Progress on matching a set mean nearest-neighbour distance among crystals of four elements

Using r2SCAN in the unnamed plane-wave code, we searched among 14 crystals of four elements for one whose mean nearest-neighbour distance is 2.21 Å, allowing a deviation of 0.03 Å, and calculated the candidates one by one.

For each candidate we already had the mean atomic mass, as shown in the following table.

<table>
<tr><th>candidate</th><th>structure</th><th>mean atomic mass (u)</th></tr>
<tr><td>CuAg3Pd2Sn2</td><td>Pm</td><td>105</td></tr>
<tr><td>V3Al2WC2</td><td>P3m1</td><td>52</td></tr>
<tr><td>LiCoIrSi</td><td>P3m1</td><td>72</td></tr>
<tr><td>BaCe2SnO6</td><td>R3</td><td>63</td></tr>
<tr><td>BaZr2PbO6</td><td>Cm</td><td>62</td></tr>
<tr><td>TaNbSb2O10</td><td>Pm</td><td>48</td></tr>
<tr><td>AlGaIn3Sb5</td><td>R3m</td><td>105</td></tr>
<tr><td>VCo2SiGe</td><td>Cmcm</td><td>54</td></tr>
<tr><td>Al3PtRhRu</td><td>P4mm</td><td>80</td></tr>
<tr><td>Ga3InSb2P2</td><td>R3m</td><td>79</td></tr>
<tr><td>LuYP4C4</td><td>P4/m</td><td>44</td></tr>
<tr><td>Al2Ga3InP6</td><td>C2</td><td>47</td></tr>
<tr><td>NbPb2BiO6</td><td>Amm2</td><td>81</td></tr>
<tr><td>SrZnRuO4</td><td>I4mm</td><td>45</td></tr>
</table>

Earlier results for crystals of four elements show that those with a higher mean atomic mass mostly also have a larger mean nearest-neighbour distance, and this was used to guide the choice of candidates.

1. Our starting point was Al3PtRhRu, for which the calculation gave 2.57 Å.
2. With the value above the target, we moved to VCo2SiGe, whose mean atomic mass of 54 u is lower, and found 2.33 Å.
3. The result was too high. We therefore chose a candidate with a lower mean atomic mass, SrZnRuO4 with 45 u, and obtained 1.96 Å.
4. The last two results, joined by a straight line, suggest a mean atomic mass of about 51 u. The nearest remaining candidate is V3Al2WC2 (52 u), for which we found 2.20 Å.

This is the crystal that was sought, so the search ended here after four runs.